This search goes through 11 single layers until one reaches a minimum direct gap of 2.21 eV within 0.20 eV. Calculations use LAK in VASP, one candidate at a time. Known values of mean nearest-neighbour distance from earlier calculations are collected here for all candidates.

```json
[
  {"candidate": "ZnCl2", "mean nearest-neighbour distance (Å)": 2.48},
  {"candidate": "MoTe2", "mean nearest-neighbour distance (Å)": 2.75},
  {"candidate": "MgSn3O4", "mean nearest-neighbour distance (Å)": 2.10},
  {"candidate": "InSbTe2Se", "mean nearest-neighbour distance (Å)": 2.98},
  {"candidate": "MoO3", "mean nearest-neighbour distance (Å)": 1.76},
  {"candidate": "GeS2", "mean nearest-neighbour distance (Å)": 2.25},
  {"candidate": "InTe", "mean nearest-neighbour distance (Å)": 2.89},
  {"candidate": "LiBr", "mean nearest-neighbour distance (Å)": 2.51},
  {"candidate": "PbBi2Te4", "mean nearest-neighbour distance (Å)": 3.21},
  {"candidate": "ScAlO3", "mean nearest-neighbour distance (Å)": 1.92},
  {"candidate": "ScGe2SbS5", "mean nearest-neighbour distance (Å)": 2.68}
]
```

Previous results for single layers show mean nearest-neighbour distance and minimum direct gap moving in opposite directions in most cases, with a larger mean nearest-neighbour distance usually paired with a smaller minimum direct gap. This guides the selection.

The search begins with MoO3, whose minimum direct gap is 3.51 eV.

Since the value is too high, we choose MgSn3O4, whose mean nearest-neighbour distance is larger at 2.10 Å. The result is 2.75 eV.

A straight line through the last two results puts the target at a mean nearest-neighbour distance of about 2.34 Å. Of the remaining candidates, GeS2 comes nearest (2.25 Å) and gives 2.34 eV.

With this result, the sought crystal is found and the search is complete.